The question addressed is which strain along [0001] under uniaxial stress gives Si6SnC7 (R3m) a uniaxial stress of 11.005 GPa to within 1.000 GPa. The answer comes from a series of PBEsol calculations in VASP 6.6.1. No runs can be made between the listed settings, which are -2.4, -1.2, +1.2 and +2.4 %.

At -1.2 %, the starting point, the result is -6.011 GPa. It is known that more stretching needs more tensile stress. With the value so far too low, the workflow continues on the side this indicates and calculates +1.2 %, which yields 5.777 GPa. The linear estimate from the last two runs is about +2.3 %. Taking the nearest available setting, +2.4 %, the calculation gives 11.275 GPa. This result lies within the tolerance around the target of 11.005 GPa, so the search stops here after three runs.

Each run mentioned above appears in the table below, listed in the order of execution.

```
strain (%)  uniaxial stress (GPa)
-1.2                       -6.011
1.2                         5.777
2.4                        11.275
```